For Si (diamond), the share of Si replaced by Ge giving a longitudinal speed of sound of 8.1 km/s within 0.1 km/s is sought through PET-OMat-S calculations in UPET. The accessible settings are limited to 0, 12.5, 62.5, 87.5 and 100 %.

We start at 100 % and obtain 4.7 km/s. Here the first setting, taken from one end of the range, gave too low a result. Consequently, the search moves to 87.5 %, which gives 5.0 km/s. Further along, at 12.5 %, the result is 7.8 km/s. Following a straight line through the latest pair of runs points to roughly 4 %. The calculation at 0 % returns 8.5 km/s. Between the adjacent settings 0 % and 12.5 %, the results enclose the target of 8.1 km/s. Neither lies within the tolerance, however. The best available setting is 12.5 %, giving 7.8 km/s. A linear estimate puts the target at roughly 7 %.